**Looking through crystals of space group Cm for the minimum direct gap we are after**

The goal is a minimum direct gap of 1.161 eV, within 0.020 eV. The candidates are 9 crystals of space group Cm. We compute them one by one using PBE+D3 in Quantum ESPRESSO. Before these calculations, the crystal structures had been relaxed. The method for that was PBEsol.

The mean atomic mass is available for all candidates. Here are the values:

```
candidate    mean atomic mass (u)
Cd6Te5Se                   115.95
ZnCd3Se3S                   83.95
K3Na3Au6As4                104.24
K3Na3Cu6As4                 54.20
AlGaIn2N4                   47.80
Al4BiSb3                    85.27
InAlN2                      42.45
In2SiGeO7                   40.21
Zn6Te5Se                    92.44
```

Here is a rule of thumb for crystals of space group Cm. When the mean atomic mass is higher, the minimum direct gap is mostly smaller. Earlier results support this, and we use it to choose. First up is Cd6Te5Se, which gives 0.624 eV. Below target. We go to Zn6Te5Se, with its lower mean atomic mass of 92.44 u, and get 1.153 eV. This is close enough to 1.161 eV. So this crystal is the one we wanted.